The strain along [001] under uniaxial stress at which the uniaxial stress of SrS (rock salt) reaches -0.54 GPa within 0.10 GPa is sought. It is determined by PBEsol calculations with Quantum ESPRESSO. Only -1, -0.5, +0.5 and +1 % are supported as settings for new runs.

Starting at +1 %, the result is 1.11 GPa. It is known that more stretching needs more tensile stress. With the current value too high, +0.5 % was therefore chosen next, and 0.57 GPa was obtained.

From a straight line through the last two results, the target is expected at about -0.53 %. The run at -0.5 %, the nearest possible, gives -0.61 GPa. With this, -0.54 GPa is matched within the tolerance after three runs, and the search is closed.